# Tuning the mean nearest-neighbour distance of ZnBeTe2 (P-4m2) by biaxial strain in the (001) plane

For ZnBeTe2 (P-4m2), the mean nearest-neighbour distance depends on the biaxial strain in the (001) plane. This search finds the biaxial strain in the (001) plane that gives a mean nearest-neighbour distance of 2.5068 Å, within 0.0010 Å. The calculations are done with WC in GPAW 26.7.0. Only the settings -1.5, -0.75, 0, +0.75 and +1.5 % are available for runs.

A first calculation is made at 0 %. It returns 2.4940 Å. The value so far is too low. Since stretching a crystal usually moves its atoms apart, the next setting is taken from the side this points to. That setting is +1.5 %. It gives 2.5073 Å. This meets the tolerance. The workflow ends the search.